For TaMoC2 (P4/mmm), find the strain along [110] under uniaxial stress that gives a transverse strain of 0.384 %, to within 0.030 %. You compute each setting with PBE in the unnamed code. Only the settings -2, -1, +1 and +2 % are available for runs.

At -1 %, the first calculation yields 0.180 %. The current value is too low. From physics we know that a crystal that is stretched in one direction usually shrinks across it, so -2 % is the sensible next choice. It yields 0.368 %. With this result the search is complete.